To identify the share of Ge replaced by Si giving a density of 8.18 g/cm³ (tolerance 0.07 g/cm³) for NbCoGe (half-Heusler), we performed r2SCAN calculations in VASP at several settings. Runs are available at 0, 25, 50, 75 and 100 % and at no other settings.

At 50 %, the calculated value is 7.52 g/cm³. The result is under the target. A second calculation at 75 %, performed to find out which direction to follow, gives 7.17 g/cm³. A linear estimate based on the last two points places the target near 3 %. We therefore ran at 0 %, the closest setting available, and obtained 8.19 g/cm³. As this falls within the tolerance, the search stops, having taken three runs in total.